Which of 10 hafnium vacancies has a defect formation energy of 3.367 eV, within 0.500 eV? We calculate the defect formation energy with SevenNet-0 in SevenNet, one candidate at a time. We already know the outward shift of the neighbours of each candidate from earlier calculations:

| candidate | crystal structure | defect | mean outward shift of neighbours (Å) |
|---|---|---|---|
| HfTi3O8 | P-4m2 | Hf vacancy, cell of 47 atoms | 0.1 |
| HfTiN2 | Cmmm | Hf vacancy (site 2 of 2), cell of 23 atoms | 0.1 |
| ZrHf2TiO8 | I-42m | Hf vacancy, cell of 23 atoms | 0.3 |
| HfNb2CN2 | P-3m1 | Hf vacancy, cell of 23 atoms | 0.1 |
| Zr2HfTiSi4 | Pm | Hf vacancy, cell of 31 atoms | 0.0 |
| ZrHfN2Cl2 | – | Hf vacancy, sheet, cell of 23 atoms | 0.2 |
| Ba2Hf7O16 | R-3 | Hf vacancy (6-fold site), cell of 24 atoms | 0.2 |
| Zr3Hf2N5 | C2/m | Hf vacancy, cell of 29 atoms | 0.1 |
| Hf2Ta3NbC6 | Pm | Hf vacancy (site 2 of 2), cell of 23 atoms | 0.1 |
| Hf4Al2CN | P-3m1 | Hf vacancy (next to 3 N), cell of 31 atoms | 0.1 |

Among hafnium vacancies, a larger outward shift of the neighbours mostly goes with a higher defect formation energy, according to earlier results. That helps us pick the next candidate.

Our first calculation is for the Hf vacancy in Ba2Hf7O16. It gives 17.258 eV. That is too high. So next we pick a crystal with a smaller outward shift of the neighbours: the Hf vacancy in Zr2HfTiSi4, at 0.0 Å. It gives 2.995 eV. The search is over after two runs: this crystal is the one we were looking for.